Aim of this series: the thickness of a film with (0001) faces giving MgSiO3 (R-3) a band gap of 5.571 eV within 0.003 eV, found from runs with HSE06@PBE in GPAW. Geometry: relaxed with PBE prior to the calculations recorded here. We could run the calculations at 4.6, 9.1, 13.7 and 18.3 Å, and at no other settings.

The series began at 18.3 Å, with a result of 5.619 eV. The first run had used a setting at one end of the range, and its result was too high. Only settings on one side were left, so 9.1 Å came next. It gave 5.566 eV. Target bracketed by 9.1 Å and 18.3 Å. Next run at 13.7 Å, in between: 5.573 eV. This result was close enough to the target of 5.571 eV, within the tolerance, and the search was finished.